The question is at which strain along [0001] under uniaxial stress the band gap of Si7GeC8 (R3m) reaches 2.069 eV, within 0.005 eV. I answered it with GFN1-xTB calculations in tblite. The crystal structures come from a prior PBE relaxation. For this I'm restricted to runs at -3, -2, -1 and 0 %.

First I tried 0 %. That gives 2.177 eV. With the first run placed at one end of the range of settings and its result too high, all remaining candidates lie on a single side. Among them, −2 % comes next, and it gives 2.115 eV.

Fitting a straight line to the last two points puts the target near −3.5 %, so I ran the closest available setting, −3 %, and got 2.067 eV. That falls inside the tolerance, and the search took three runs in total.

To sum up, here is each run in the sequence I carried them out:

\begin{tabular}{lr}
\hline
strain (\%) & band gap (eV) \\
\hline
0 & 2.177 \\
-2 & 2.115 \\
-3 & 2.067 \\
\hline
\end{tabular}